Using MACE-MPA-0+D3(BJ) in MACE 0.3.16, I calculate the change in volume per atom of 12 selenium-doped crystals one at a time until one gives 1.4 % within 0.2 %.

I list below the distance to the site's neighbours of each candidate, as known from earlier calculations.

```
candidate   crystal structure                      defect  mean distance to neighbours (Å)
Al4C3                    R-3m  Se-doped, cell of 49 atoms                             1.85
GaIn5As2N4               P31m  Se-doped, cell of 36 atoms                             2.63
AlIn5N6                    R3  Se-doped, cell of 24 atoms                             2.57
Zn3P2                P4_2/nmc  Se-doped, cell of 40 atoms                             2.46
BiSb2Te3                 P3m1  Se-doped, cell of 36 atoms                             2.84
BiSb5Te6                 P3m1  Se-doped, cell of 36 atoms                             2.84
Al2AsP                    R3m  Se-doped, cell of 52 atoms                             2.52
Si2N2O                 Cmc2_1  Se-doped, cell of 30 atoms                             2.27
Al2SbAs                Pmn2_1  Se-doped, cell of 32 atoms                             2.56
BiSI                     Pnma  Se-doped, cell of 24 atoms                             2.86
Mo4Te3S5                 P3m1  Se-doped, cell of 48 atoms                             2.54
Rb2IBr                 P4/mmm  Se-doped, cell of 32 atoms                             3.35
```

My choice was guided by earlier results for selenium-doped crystals. In these, a larger distance to the site's neighbours mostly comes with a smaller change in volume per atom.

The first candidate is Se-doped Si2N2O, with a change in volume per atom of 3.6 %.

Too high, so next comes Se-doped GaIn5As2N4 with a larger distance to the site's neighbours of 2.63 Å, giving 0.3 %.

From a straight line through the last two points, the target should lie at a distance to the site's neighbours of about 2.51 Å. Among the remaining crystals, Se-doped Al2AsP at 2.52 Å is closest. It gives -0.3 %.

Contrary to the rule of thumb, Se-doped Al2AsP took the value further from the target. The distance to the site's neighbours clearly does not decide everything, and I go on. Since the value is below the target, I choose Se-doped Zn3P2, whose distance to the site's neighbours is smaller at 2.46 Å. Its result is 1.4 %.

This crystal meets the target of 1.4 %, which ends the search.